## The biaxial strain in the (001) plane at which Zn2SeS (P-4m2) reaches a desired maximum zone-centre phonon frequency without LO shift

We look for the biaxial strain in the (001) plane that brings the maximum zone-centre phonon frequency without LO shift of Zn2SeS (P-4m2) to 257.04 cm⁻¹, within 1.00 cm⁻¹, using CHGNet 0.3.0+D3(BJ) calculations in the chgnet package. We can compute the crystal only at 0, +0.5, +1 and +1.5 %.

The first run, at 0 %, gives 266.33 cm⁻¹.

No setting lies past the first one, and that first run gives a value that is too high. The search therefore turns to the remaining side and tries +1 %, which produces 246.10 cm⁻¹.

A straight line through the last two runs reaches the target at about +0.46 %. The nearest available setting is +0.5 %, and it gives 256.58 cm⁻¹.

That is within the tolerance, so the search stops here.

For reference, the table gathers all of these runs in the order they happened.

```
strain (%)	max. phonon at Γ, no LO shift (cm⁻¹)
0	266.33
1	246.10
0.5	256.58
```